**Search for a given volume per atom in crystals of space group Fm-3m**

One candidate at a time, SevenNet-l3i5 runs in SevenNet look for a crystal among 11 crystals of space group Fm-3m with a volume per atom of 15.5 Å³, within 0.3 Å³. The table gives the known mean atomic mass for every candidate.

```
candidate	mean atomic mass (u)
MgPb2TeO6	66.23
MgSc6CdC2	43.05
CaPb2TeO6	67.81
La2TiZnO6	48.71
Tl3IrF6	91.93
SrHf2CdO6	65.30
TaSn2BiO6	72.33
SrPb2TeO6	72.56
FePb2TeO6	69.38
Tl3BiF6	93.61
Fe3Pd	68.49
```

Earlier results for crystals of space group Fm-3m show that a higher mean atomic mass mostly goes with a larger volume per atom, which guides the choice.

1. Starting with MgPb2TeO6, the calculated volume per atom is 13.2 Å³.
2. Since the result falls short of the target, the next candidate is chosen with a higher mean atomic mass. This is SrPb2TeO6, with a mean atomic mass of 72.56 u, and its calculation yields 15.9 Å³.
3. From the last two results, a straight line points to a mean atomic mass near 71.62 u. TaSn2BiO6 is nearest among those left, with 72.33 u, and gives 15.6 Å³.

The result meets the target of 15.5 Å³, which ends the search with this crystal.